**Finding a crystal of the required Drude plasma energy among crystals that contain tungsten**

We are looking for a crystal with a Drude plasma energy of 7.4 eV, give or take 0.1 eV, among 11 crystals that contain tungsten. Each candidate is calculated in turn with PBEsol, using VASP.

The table below gives the volume per atom of every candidate, taken from earlier calculations.

| candidate | volume per atom (Å³) |
|---|---|
| NbWC2 (Pmm2) | 10.797 |
| NbWMo2 (Heusler) | 15.869 |
| TaW2CN2 (P-6m2) | 10.335 |
| Ti2NiW (P4/mmm) | 14.377 |
| TaWMoP3 (R3) | 14.624 |
| TaAl2W (P4/mmm) | 15.742 |
| TaW2 (CdI2 type) | 16.230 |
| CoWSi2Ge2 (P4/mmm) | 13.380 |
| TiW3 (Cmmm) | 15.681 |
| Rh2WMo (P4/mmm) | 14.365 |
| WMoSiGe (P3m1) | 15.091 |

Earlier results for crystals that contain tungsten show that those with a larger volume per atom mostly have a higher Drude plasma energy, which guides the choice here. Starting with TaAl2W: 6.4 eV. Below target, hence a candidate with a larger volume per atom: TaW2, with 16.230 Å³, giving 7.4 eV. This crystal is the one sought, and the search ends.